Which biaxial strain in the (100) plane gives Cd2HgF6 (Immm) a minimum direct gap of 1.93 eV, within 0.01 eV? Calculations with LDA in VASP 6.6.1 settle this. We pick the answer from -2, -1, 0, +1 and +2 %, because those are the only settings we can run.

At 0 %, the first calculation yields 1.81 eV.
Since the value is too low and one point gives no direction, we add a run at +2 %, which yields 1.72 eV.
The linear estimate from the last two runs points to about −2.7 %, so we run the nearest setting, −2 %, and get 1.92 eV.
That is close enough to the target of 1.93 eV, and the search ends.